For HfAlC2 (R-3m), the biaxial strain in the (0001) plane is sought at which the volume per atom equals 11.47 Å³ to within 0.02 Å³. The runs use PBE in VASP. Calculations can be done at -1, 0, +1 and +2 % and at no other setting.

The first run, at -1 %, gives 11.19 Å³. It is known that stretching a crystal usually gives it more volume. With the current value too low, the search continues at 0 %, which yields 11.33 Å³.

A straight line through the last two runs reaches the target at about +1.0 %. The nearest setting available is +1 %, which gives 11.47 Å³. This is within the tolerance, and the search ends.